### Screening crystals that contain arsenic by estimated Vickers hardness

Among 14 crystals that contain arsenic, we look for one with an estimated Vickers hardness of 5.28 GPa ± 0.09 GPa. Candidates are calculated one by one with PBEsol in GPAW.

Each candidate's mean nearest-neighbour distance, as found in earlier calculations, is given in the table.

| candidate | mean nearest-neighbour distance (Å) |
|---|---|
| GaIn3As4 (Pmm2) | 2.55 |
| Al8As5P3 (Pm) | 2.41 |
| Ga5InAs6 (P3m1) | 2.48 |
| AlAs (Pa-3) | 2.43 |
| Al2InAsP2 (Imm2) | 2.42 |
| InBAsP (R3m) | 2.14 |
| Ga3InAs4 (P-4m2) | 2.49 |
| BAs (zinc blende) | 2.07 |
| Al3SbAsP (P3m1) | 2.45 |
| In3AsP2 (P3m1) | 2.55 |
| In4AsP3 (Cm) | 2.55 |
| Al4As3P (Amm2) | 2.42 |
| Al3SbAs2 (Imm2) | 2.49 |
| AlGaSbAs (I2_12_12_1) | 2.52 |

Since earlier results for crystals that contain arsenic mostly pair a larger mean nearest-neighbour distance with a lower estimated Vickers hardness, the search is guided by the mean nearest-neighbour distance.

The first candidate is Ga3InAs4. Its estimated Vickers hardness comes out as 5.44 GPa. Since the value is too high, the next candidate has a larger mean nearest-neighbour distance: GaIn3As4, with 2.55 Å. Result: 4.36 GPa. The result is below the target. A smaller mean nearest-neighbour distance is needed, so AlGaSbAs (2.52 Å) comes next and gives 5.24 GPa. This is the crystal sought, and the search stops here after three runs.